This entry determines the share of Si replaced by Ge at which the mean nearest-neighbour distance of Si3N4 (I-43d) reaches 1.8066 Å, within 0.0050 Å, using PBEsol calculations in VASP. Runs exist for 0, 16.7, 50, 83.3 and 100 % only.

A first calculation at 0 % returns 1.7478 Å. Too low a value at the very first setting, which lies at one end of the range, leaves settings on one side only. Of these, 50 % is tried next and gives 1.7633 Å. A further step in the same direction, to 83.3 %, returns 1.8063 Å. With that, the result lies within the tolerance, and the search stops after three runs.